Among 10 crystals that contain antimony, one with a maximum zone-centre phonon frequency without LO shift of 308.3 cm⁻¹ within 7.0 cm⁻¹ is sought. MACE-MPA-0 calculations in MACE, one candidate at a time. Each candidate with its mean atomic mass, known beforehand:

```
candidate,structure,mean atomic mass (u)
CuAgSb2Se4,Pmn2_1,91.4
Al2Ga6SbAs7,P3m1,69.9
NiSnSb,half-Heusler,99.7
Li4GaIn2Sb,R-3m,56.1
In6Sb3As2P,Cm,102.9
K2La2Sb2O,Imm2,87.9
Al4BiSb3,Pmm2,85.3
AlIn2SbAs2,I-4m2,88.0
Al3In2Sb4As,Imm2,87.3
CaReBiSb,I4/mmm,139.3
```

In earlier results for crystals that contain antimony, mean atomic masses and maximum zone-centre phonon frequencies without LO shift mostly move in opposite directions: a higher mean atomic mass usually means a lower maximum zone-centre phonon frequency without LO shift. This guides the choice.

First candidate: NiSnSb, 132.8 cm⁻¹. Below the target, so a lower mean atomic mass is tried next. Li4GaIn2Sb, at 56.1 u, gives 306.2 cm⁻¹. This crystal is the one looked for, and the search ends here.